Which of 11 crystals that contain sulfur has a density of 1.996 g/cm³, within 0.060 g/cm³? I calculated the density with MACE-MPA-0 in MACE 0.3.16, one candidate at a time.

The table below gives the known mean atomic mass of every candidate.

```
candidate    structure  mean atomic mass (u)
SrAg4CS          P-6m2                 80.45
CaZnCdS3          P3m1                 52.34
LiPS3             C2/m                 26.82
MgCd2Se2S         P2_1                 73.19
Zr3HfS8         P4/mmm                 59.05
ZnCd2SeS2         P3m1                 72.22
RbLaS2            R-3m                 72.12
ZrTiSe2S2         Cmmm                 60.19
Li2TaVGa2S8       C2/m                 45.84
SrSnS3        P6_3/mmc                 60.50
Ga2Cu2TeS3          C2                 61.29
```

Among crystals that contain sulfur, earlier results show that those with a higher mean atomic mass mostly have a higher density. I used this to guide the choice. I started with ZrTiSe2S2, which gives 4.368 g/cm³. Since the result is too high, the next candidate has a lower mean atomic mass. I chose Li2TaVGa2S8 (45.84 u), which gives 3.949 g/cm³. That is too high, so I turned next to a crystal with a lower mean atomic mass: LiPS3, whose mean atomic mass is 26.82 u. It gives 2.011 g/cm³. I therefore take this crystal as the answer to the search, after three runs in total.